The question here is which thickness of a hydrogen-capped film with (110) faces brings the band gap of C (diamond) to 3.19 eV within 0.04 eV. It is answered with r2SCAN calculations in the unnamed plane-wave code. At settings other than 3.8, 8.8, 13.8 and 18.9 Å, no runs could be done.

At 13.8 Å, the first calculation gives 2.41 eV. This is too low, and one run does not show which way to go, so a second run is made at 8.8 Å. It gives 2.51 eV. The last step was in the right direction but too short. Continuing to 3.8 Å gives 3.21 eV. The result lies close enough to 3.19 eV to count as a match, and the search stopped here.

The complete set of runs, in the order in which they were made, is shown in the table below.

| thickness (Å) | band gap (eV) |
|---|---|
| 13.8 | 2.41 |
| 8.8 | 2.51 |
| 3.8 | 3.21 |